The target is a minimum direct gap of 0.28 eV for GaB4N5 (R3m), with a tolerance of 0.04 eV. The setting varied is biaxial strain in the (10-10) plane. Each run is a GFN1-xTB calculation in tblite 0.8.0. The choice of setting is limited to -1, 0, +1 and +2 %.

The first calculation is done at 0 %. It gives 0.79 eV. The result is too high. With only one point, the direction is unknown. A second run at +2 % gives 0.27 eV. That is within the allowed distance from 0.28 eV. The search is complete. By interpolation, exactly 0.28 eV corresponds to about +1.96 %.